At which shear strain between [0001] and [1-100] does the mean nearest-neighbour distance of Sn3SeS2 (P-3m1) reach 2.909 Å, within 0.006 Å? This is answered here by calculations with MACE-MPA-0 in MACE. Calculations are available only at the following settings: 0, +1.8, +3.6 and +5.4 %.

The first run, at 0 %, gives 2.949 Å. The search began at one boundary of the settings, where the value proved too high. Moving to the only side left, it tries +1.8 % and finds 2.920 Å. Since the last step helped but fell short, we move further, to +5.4 %, where the value is 2.865 Å. With the target bracketed by the runs at +1.8 % and +5.4 %, the next setting is +3.6 %, between them. This gives 2.892 Å. Here the target falls in a gap. The results for the neighbouring settings +1.8 % and +3.6 % lie on either side of 2.909 Å, and neither is within the tolerance. The nearest is +1.8 %, which gives 2.920 Å. A linear estimate between the two places the target at roughly +2.5 %.